# On finding a specified density among crystals of three elements

The question is which of 12 crystals of three elements has a density of 9.30 g/cm³, within 0.30 g/cm³. The density is calculated for one candidate at a time with PBE in the unnamed plane-wave code.

The table below gives the known mean atomic mass of every candidate.

<table>
<tr><th>candidate</th><th>mean atomic mass (u)</th></tr>
<tr><td>HfSi3O8 (P-4m2)</td><td>32.6</td></tr>
<tr><td>LaHfO (P4/mmm)</td><td>111.1</td></tr>
<tr><td>CaScB2 (P4/mmm)</td><td>26.7</td></tr>
<tr><td>Sn2PbO2 (P4/mmm)</td><td>95.3</td></tr>
<tr><td>Mg2Ti3O3 (P4/mmm)</td><td>30.0</td></tr>
<tr><td>Rb2AgS2 (I4/mmm)</td><td>68.6</td></tr>
<tr><td>La2SiF (P4/nmm)</td><td>81.2</td></tr>
<tr><td>TiWN2 (P-6m2)</td><td>64.9</td></tr>
<tr><td>TiW2N3 (P-6m2)</td><td>76.3</td></tr>
<tr><td>Ga2PdTe3 (P-6m2)</td><td>104.8</td></tr>
<tr><td>Li2ZrP2 (I4/mmm)</td><td>33.4</td></tr>
<tr><td>In2BAs3 (I4/mmm)</td><td>77.5</td></tr>
</table>

Among crystals of three elements, a higher mean atomic mass has mostly gone with a higher density in earlier results, and the choice is made accordingly.

1. Starting with Mg2Ti3O3, one obtains 4.02 g/cm³.
2. This is too low, so a crystal with a higher mean atomic mass is taken next: In2BAs3, with a mean atomic mass of 77.5 u. It gives 5.44 g/cm³.
3. Since the value is too low, the search moves to a higher mean atomic mass and takes LaHfO (111.1 u), which yields 9.31 g/cm³.

This crystal is therefore the one sought, and the search ends.